Tuning the volume per atom of InP (zinc blende) by strain along [110] under uniaxial stress

At which strain along [110] under uniaxial stress does the volume per atom of InP (zinc blende) come to 26.19 Å³, within 0.02 Å³? We answer this with PET-OMat-S calculations in UPET 0.3.1. Runs are available at -3, -2, -1 and 0 % and at no other setting.

The search begins at 0 %, which gives 26.45 Å³. With the value too high, the study turns to the side that the physics favours, because stretching a crystal usually gives it more volume. It runs -2 % and obtains 26.19 Å³. The value is close enough to the target, so the search concludes after two runs.